# Search for a specified Fermi velocity among crystals of two elements

Which of 14 crystals of two elements has a Fermi velocity of 7.04 ×10⁵ m/s, to within 0.20 ×10⁵ m/s? To answer this, the Fermi velocity is calculated for individual candidates in turn, using BLYP in Quantum ESPRESSO 7.5. Known values of the mean atomic mass for the candidates are as follows.

\begin{tabular}{lr}
\hline
candidate & mean atomic mass (u) \\
\hline
HfRu (CsCl type) & 140 \\
HfN (rock salt) & 96 \\
AlC (P6\_3/mmc) & 19 \\
TaC (P6\_3/mmc) & 96 \\
AlNi (CsCl type) & 43 \\
TiC (rock salt) & 30 \\
VN (rock salt) & 32 \\
NbC (P6\_3/mmc) & 52 \\
ZrN (rock salt) & 53 \\
TiN (rock salt) & 31 \\
TiH2 (fluorite) & 17 \\
VB2 (P6/mmm) & 24 \\
VC (P6\_3/mmc) & 31 \\
MoB2 (P6/mmm) & 39 \\
\hline
\end{tabular}

For crystals of two elements, earlier results indicate that the Fermi velocity is mostly higher where the mean atomic mass is higher. This trend is used to select the next candidate. The search begins with TiC. Its Fermi velocity is calculated as 5.59 ×10⁵ m/s. With the result too low, a candidate with a higher mean atomic mass is selected, namely ZrN at 53 u. It yields 9.62 ×10⁵ m/s. Using a linear estimate from the last two results, the target corresponds to a mean atomic mass of about 38 u. MoB2 is closest with 39 u, and its calculation yields 5.86 ×10⁵ m/s. The linear estimate based on the last two results corresponds to a mean atomic mass of approximately 43 u. The next candidate is therefore AlNi, with 43 u, which gives 7.09 ×10⁵ m/s. This is the crystal in question, and no further candidates are examined.